### Setting the volume per atom of Sr6TeCN2 (P4/mmm) through the pressure

Here is the question. At which pressure does the volume per atom of Sr6TeCN2 (P4/mmm) reach 25.361 Å³, within 0.100 Å³? We answer it with PBEsol calculations in VASP. The catch is that runs exist for 0, 2, 4 and 6 GPa and for nothing in between.

The search begins at 2 GPa, which gives 24.371 Å³. Right now we are too low. From physics, pressure lowers the volume per atom. So the next run should use 0 GPa. That run gives 25.327 Å³. That is close enough to the target. The search took two runs.